Searching over the biaxial strain in the (001) plane for a wanted volume per atom in Fe5CoNi4 (P2/m)

The question is at what biaxial strain in the (001) plane the volume per atom of Fe5CoNi4 (P2/m) equals 10.665 Å³, give or take 0.010 Å³. Each run is a PBEsol calculation in the unnamed code. Keep in mind that runs are restricted to -0.5, 0, +0.5 and +1 %.

The first run, at 0 %, gives 10.739 Å³.

The value so far is too high. Since stretching a crystal usually gives it more volume, the next setting to try is −0.5 %. It gives 10.661 Å³.

Good enough. The search is finished.